Calculations with PBEsol, run in GPAW, were used to find the thickness of a film with (100) faces that brings the mean nearest-neighbour distance of Ga3In2As5 (C2) to 2.5185 Å, allowing a deviation of 0.0030 Å. For this question the available runs cover 4.6, 9.2, 13.8 and 18.5 Å only.

A first calculation at 18.5 Å returns 2.5132 Å.

The opening run sat at the end of the available range and fell short of the target. Only one direction is left to try, so 9.2 Å follows, with a result of 2.5445 Å.

As the target sits between the results at 9.2 Å and 18.5 Å, the next calculation uses 13.8 Å from within that range, with the result 2.5202 Å.

This meets the target of 2.5185 Å within the tolerance, and the search is complete.